Pressure and the change in volume per atom of ZrTiTa2Si4 (Pmmm)

The pressure is sought at which the change in volume per atom of ZrTiTa2Si4 (Pmmm) comes to -3.547 %, within 0.100 %. The change in volume per atom is calculated with PBEsol in SIESTA 5.4.2. Only the settings 1.5, 3, 4.5 and 6 GPa are available for calculation.

First run, at 1.5 GPa: -0.962 %. Since the first run already sat at an end of the range and came out too high, every remaining candidate lies on one side of it. Next: 4.5 GPa. Result: -2.759 %. The last two runs, joined by a straight line, put the target near 5.8 GPa. Run at 6 GPa, the closest available: -3.596 %. This is close enough to the target, and the search ends here after three runs.